The study seeks the biaxial strain in the (001) plane at which Li2CdSiSe4 (I-4) has a volume per atom of 24.768 Å³, within 0.050 Å³. We run PET-OMat-S in UPET 0.3.1 to find it. Runs are available at -1.2, 0, +1.2 and +2.4 % and at no other setting.

Our first run uses 0 % and returns 24.927 Å³.

The value so far is too high. Since stretching a crystal usually gives it more volume, the search moves to -1.2 %, which gives 24.669 Å³. Between -1.2 % and 0 %, two adjacent settings, the result passes through 24.768 Å³. Neither setting comes within the tolerance, and the search ends here. -1.2 % lies closest with 24.669 Å³. A straight line through both results meets the target at about -0.7 %.